We searched for the share of Ba replaced by Ca at which the band gap of BaTiO3 (cubic perovskite) equals 1.732 eV to within 0.008 eV. All runs used PBE as implemented in VASP. Calculations are available only at 0, 25, 50, 75 and 100 %.

The initial run at 50 % resulted in 1.765 eV. The value was too high, but one run cannot show the direction. We therefore ran a second calculation at 75 % and obtained 1.814 eV. The last two runs define a straight line that meets the target at roughly 33 %. The nearest setting we could use was 25 %, and it gave 1.738 eV. This lies within the tolerance of the target value. No further runs are needed.